The search is for one of 9 films with (110) faces with an electron affinity of 3.63 eV, give or take 0.10 eV. Each candidate is calculated in turn with HSE06@PBE in GPAW. For the geometry, an earlier relaxation with PBE was used.

From previous calculations, the candidates have these values of band gap:

\begin{tabular}{lrrr}
\hline
candidate & crystal structure & film & band gap (eV) \\
\hline
KCl(110) & CsCl type & 10.8 Å & 5.450 \\
AlP(110) & zinc blende & 17.5 Å & 1.894 \\
SiC(110) & zinc blende & 20.1 Å, H-capped & 2.471 \\
BaO(110) & rock salt & 6.0 Å & 2.238 \\
BaSe(110) & rock salt & 18.9 Å & 2.471 \\
BaSrCl2F2(110) & Imma & 6.5 Å & 6.281 \\
GaN(110) & zinc blende & 11.3 Å & 2.588 \\
AgGaS2(110) & I-42d & 4.1 Å & 3.518 \\
MgSnAs2(110) & I-42d & 8.7 Å & 1.447 \\
\hline
\end{tabular}

Earlier results for films with (110) faces offer a useful guide: those with a larger band gap mostly have a smaller electron affinity.

Our first calculation, for GaN(110), gives 4.02 eV. That is too high, so the next pick has a larger band gap: AgGaS2(110), at 3.518 eV. It gives 3.63 eV. So AgGaS2(110), with 3.63 eV, is a crystal that meets the target. It took two runs.